**Pressure and the minimum direct gap of MgGe2PbN4 (Cm)**

Question: at which pressure does the minimum direct gap of MgGe2PbN4 (Cm) reach 1.349 eV, within 0.005 eV? Calculations with PBE in Quantum ESPRESSO answer it. The set of possible settings is fixed. It consists of 0, 2.5, 5, 7.5 and 10 GPa.

First run: 0 GPa, giving 1.440 eV.

The first run used a setting at one end of the range. Its result was too high. Only settings on one side remain. The next run uses 5 GPa and gives 1.363 eV.

The step was in the right direction. It was too small. At 10 GPa the value is 1.327 eV.

From the last two runs, a straight line puts the target at about 6.9 GPa. At 7.5 GPa the value is 1.340 eV.

The search ends without a match. The target 1.349 eV falls between the results for 5 GPa and 7.5 GPa, two neighbouring settings. Neither lies within the tolerance. 7.5 GPa comes closest, at 1.340 eV. Linear interpolation puts the target near 6.5 GPa.